This search looks for the biaxial strain in the (001) plane at which MnHgS2 (Cm) reaches a density of 5.666 g/cm³, within 0.008 g/cm³. I ran the calculations with PBE in VASP 6.6.1. Only the settings -2.4, -1.6, -0.8 and 0 % are open to me for calculations.

At 0 %, the first result was 5.556 g/cm³.

So far the result is too low. It is known that stretching a crystal usually lowers its density. On that basis I continued with -1.6 %, which gave 5.662 g/cm³. The result lies within the tolerance of the target, so no further runs are needed.